Task: set the strain along [0001] under uniaxial stress so that the volume per atom of MoSiC2 (P3m1) is 11.42 Å³, within 0.01 Å³. Method: LDA. Program: GPAW 26.7.0. Only the settings -1.5, 0, +1.5 and +3 % can be computed.

At 0 %, the first run gives 11.25 Å³. The value so far is too low. Since stretching a crystal usually gives it more volume, the next setting is +1.5 %. It gives 11.33 Å³. From the last two runs, a straight line puts the target at about +3.2 %. At +3 %, the closest setting, the run gives 11.42 Å³. This is close enough. The search stops.